**Matching a required maximum gap near the Fermi level within a set of point defects in crystals that contain selenium**

The question is which of 14 point defects in crystals that contain selenium has a maximum gap near the Fermi level of 0.385 eV, within 0.050 eV. The maximum gap near the Fermi level is calculated for one candidate at a time with PBEsol in VASP. From earlier calculations, distance to the site's neighbours is available for every candidate and is given in the table below.

| candidate | crystal structure | defect | mean distance to neighbours (Å) |
|---|---|---|---|
| Zn2TeSe | P-4m2 | P-doped, cell of 32 atoms | 2.2959 |
| Zn3CdTeSe3 | Cm | 8.33% Sb | 2.8356 |
| Zn6SeS5 | P3m1 | Cl-doped, cell of 48 atoms | 2.5121 |
| Ga4Te2SeS | – | 25% Ge, sheet | 2.5996 |
| Ge2SnTe2Se | P3m1 | Sb-doped, cell of 24 atoms | 2.7657 |
| Cd3Se2S | R3 | P-doped, cell of 24 atoms | 2.4924 |
| MgZn3Se2S2 | P3m1 | Cd-doped, cell of 32 atoms | 2.5789 |
| Li2H2SeO5 | P2_1 | 5% N | 1.7364 |
| Be4Te3Se | P-43m | Bi-doped, cell of 32 atoms | 2.4608 |
| Mg8TeSeS6 | Cm | 6.25% Al | 2.3399 |
| Mg2MnSe3 | Immm | Sb-doped, cell of 36 atoms | 2.7838 |
| BaTiSe3 | P3m1 | 5.56% As | 3.0165 |
| ZnCd5Se6 | R3 | In-doped, cell of 24 atoms | 2.7221 |
| Li2HfPbSe4 | Pmm2 | Bi-doped, cell of 32 atoms | 2.7924 |

Since earlier results for point defects in crystals that contain selenium show that a smaller maximum gap near the Fermi level is mostly found together with a larger distance to the site's neighbours, the candidates were chosen accordingly. Sb-doped Ge2SnTe2Se was calculated first and gives 0.223 eV. This is too low, so a crystal with a smaller distance to the site's neighbours is taken next: In-doped ZnCd5Se6, with a distance to the site's neighbours of 2.7221 Å. It gives 0.383 eV. A value of 0.383 eV is found for In-doped ZnCd5Se6, which meets the target. Two runs were made.